Find, among 16 crystals that contain mercury, one with a longitudinal speed of sound of 3.819 km/s within 0.070 km/s. Each candidate is calculated in turn with Stillinger-Weber in LAMMPS.

For each candidate, the mean atomic mass is given:

<table>
<tr><th>candidate</th><th>structure</th><th>mean atomic mass (u)</th></tr>
<tr><td>Zn4HgS5</td><td>I-4m2</td><td>62.2</td></tr>
<tr><td>ZnHg2TeS2</td><td>Imm2</td><td>109.7</td></tr>
<tr><td>Zn3CdHgTe5</td><td>Cm</td><td>114.7</td></tr>
<tr><td>Zn2CdHgTe2Se2</td><td>Pm</td><td>107.1</td></tr>
<tr><td>Cd2HgSeS2</td><td>Imm2</td><td>94.8</td></tr>
<tr><td>ZnCd2HgSe4</td><td>Cm</td><td>100.8</td></tr>
<tr><td>Zn2Hg2Se3S</td><td>Pm</td><td>100.1</td></tr>
<tr><td>Hg7Te5SeS</td><td>Cm</td><td>153.8</td></tr>
<tr><td>Cd2Hg2Se3S</td><td>Pm</td><td>111.9</td></tr>
<tr><td>Hg5Se2S3</td><td>I-4m2</td><td>125.7</td></tr>
<tr><td>Hg3Te2Se</td><td>P3m1</td><td>156.0</td></tr>
<tr><td>ZnHgS2</td><td>P-4m2</td><td>82.5</td></tr>
<tr><td>Zn5Hg3SeS7</td><td>P3m1</td><td>77.0</td></tr>
<tr><td>Zn2HgSeS2</td><td>P3m1</td><td>79.1</td></tr>
<tr><td>Zn2HgTeS2</td><td>P3m1</td><td>87.2</td></tr>
<tr><td>Hg5Te2Se2S</td><td>Imm2</td><td>144.8</td></tr>
</table>

Earlier results for crystals that contain mercury show that a higher mean atomic mass mostly goes with a lower longitudinal speed of sound. This guides the choice.

1. The first candidate is Hg7Te5SeS, with a longitudinal speed of sound of 2.880 km/s.
2. Since the value is too low, Zn2CdHgTe2Se2 follows, its mean atomic mass being lower at 107.1 u. It yields 3.669 km/s.
3. Linear estimate from the last two results: a mean atomic mass of about 98.2 u. The closest remaining candidate is Zn2Hg2Se3S, at 100.1 u. It gives 3.844 km/s.

The search ends here: this crystal is the one sought, after three runs.